**Screening crystals that contain niobium for a target minimum optical phonon frequency**

Among 9 crystals that contain niobium, we look for one whose minimum optical phonon frequency equals 182 cm⁻¹, within 4 cm⁻¹, calculating one candidate after another with optB86b-vdW in VASP. The following table lists the mean nearest-neighbour distance for each candidate, taken from earlier calculations.

```
candidate	structure	mean nearest-neighbour distance (Å)
NbTe2	CdI2 type	2.804
NbAu2	P6/mmm	2.707
NbPt2	I4/mmm	2.752
TaNbC2	P4/mmm	2.240
NbB2	P6/mmm	2.009
NbAs	I4_1md	2.629
NbGa2	P6/mmm	2.642
NbP	I4_1md	2.541
NbN	NiAs type	2.207
```

Earlier results for crystals that contain niobium show that those with a larger mean nearest-neighbour distance mostly have a lower minimum optical phonon frequency. This guides the choice of the next candidate. We start with NbAs, which gives 144 cm⁻¹. Since the value is too low, the next choice is NbP, with a smaller mean nearest-neighbour distance of 2.541 Å. The calculation returns 180 cm⁻¹. This crystal matches the target of 182 cm⁻¹, so no further candidate is needed.